The task is to find the pressure that brings the density of TaN (WC type) to 14.959 g/cm³, within 0.020 g/cm³. Each run is a calculation with r2SCAN in VASP 6.6.1. Runs are possible at 0, 3, 6 and 12 GPa, and at no other setting.

A first calculation at 3 GPa yields 15.088 g/cm³. The current value is too high. We recall that pressure raises the density. This points to 0 GPa as the next setting, and the calculation gives 14.964 g/cm³. This is within the tolerance. No further run is needed.